Using VASP 6.6.1 with PW91, we search for the biaxial strain in the (11-20) plane at which Zn (hcp) has a Fermi velocity of 14.3 ×10⁵ m/s, to within 0.1 ×10⁵ m/s. We took structures that had already been relaxed with PBEsol. Runs can be done at 0, +1.5, +3 and +4.5 %, but not at any setting in between or beyond.

The first run, at 0 %, gives 14.6 ×10⁵ m/s. The value from the first run, taken at one end of the settings, is too high. Settings on one side are all that is left to try. Next comes +1.5 %, giving 14.3 ×10⁵ m/s. This lies within the tolerance, and we stop here after two runs.